### Control of the mean nearest-neighbour distance of Zn4TeSe2S (Pm) through the biaxial strain in the (010) plane

This section finds the biaxial strain in the (010) plane that gives Zn4TeSe2S (Pm) a mean nearest-neighbour distance of 2.418 Å, within 0.002 Å. All runs used PET-MAD-S 1.6 as implemented in UPET 0.3.1. Only -1.5, -0.75, 0, +0.75 and +1.5 % are available as settings for the runs.

Starting at 0 %, we obtain 2.428 Å.

It is known that stretching a crystal usually moves its atoms apart. The result so far was too high, so the next setting was −0.75 %. This gave 2.419 Å. The target was 2.418 Å, and this result is within the tolerance. The search ended after two runs.